### Looking for a target elastic constant C44 among crystals of four elements

The question here is which of 9 crystals of four elements has an elastic constant C44 of 20.0 GPa, within 2.0 GPa. We calculate the elastic constant C44 for one candidate at a time with PET-OMat-S in UPET. The table below lists the mean nearest-neighbour distance for each candidate, as found in earlier calculations.

| candidate | structure | mean nearest-neighbour distance (Å) |
|---|---|---|
| CsYV2O6 | P4/mmm | 2.1043 |
| MnCdTeSe | P3m1 | 2.8317 |
| HfV2SiO8 | I-4 | 1.7960 |
| MgSnTeC | R3m | 2.3518 |
| InSbAsN | P3m1 | 2.3693 |
| Cs2NaInF6 | Fm-3m | 2.3693 |
| ZrHf3CN3 | R3m | 2.2675 |
| Li2FeCoAs2 | P-4m2 | 2.4568 |
| Ti2VSiC4 | P3m1 | 1.9537 |

The choice is guided by a trend seen in earlier results for crystals of four elements: the ones with a larger mean nearest-neighbour distance mostly have a lower elastic constant C44.

We start with CsYV2O6, which gives 67.9 GPa.

To bring the value down, we choose a crystal with a larger mean nearest-neighbour distance, namely InSbAsN (2.3693 Å). The result is 19.4 GPa.

This crystal meets the target of 20.0 GPa within the tolerance, and the search ends.